We look for the biaxial strain in the (001) plane that brings the volume per atom of Ga2SbAs (P-4m2) to 27.79 Å³, to within 0.03 Å³, calculating with RPBE+SOC in the unnamed code. Only the settings -0.5, 0, +0.5 and +1 % were available for the calculations.

Starting with 0 %, we get 27.70 Å³. The value so far is too low. Since stretching a crystal usually gives it more volume, the next setting should lie on the side that corrects this, so we try +0.5 %, which gives 27.86 Å³. Between the neighbouring settings 0 % and +0.5 %, the result passes from one side of 27.79 Å³ to the other, yet neither value is within the tolerance. We therefore keep +0.5 %, which gives 27.86 Å³. A straight line through the two results suggests that the target would be met at about +0.28 %.